To find out at which biaxial strain in the (001) plane the mean nearest-neighbour distance of PtSb2 (Pa-3) equals 2.7309 Å within 0.0009 Å, a series of PBE runs was made in VASP. Runs exist for 0, +1, +2 and +3 % and for no other settings.

At 0 %, the first result is 2.7132 Å. The value so far is too low. Since stretching a crystal usually moves its atoms apart, the next setting to try is +1 %, which gives 2.7192 Å. Drawing a straight line through the last two results puts the target near +3.0 %. The nearest setting we can use is +3 %, with a result of 2.7307 Å. This lands within the tolerance around the target of 2.7309 Å, so no further runs are needed.